This search determined the share of Br replaced by H at which the transverse speed of sound of KBr (rock salt) equalled 1.83 km/s within 0.05 km/s, using PBEsol in Quantum ESPRESSO. At no setting other than 0, 25, 75 and 100 % was a run possible.

Starting at 75 %, the calculation returned 2.33 km/s.
The value lay above the target. Since a single run gave no direction, a second was made at 25 %, giving 1.86 km/s.
This met the tolerance, and the search stopped after two runs.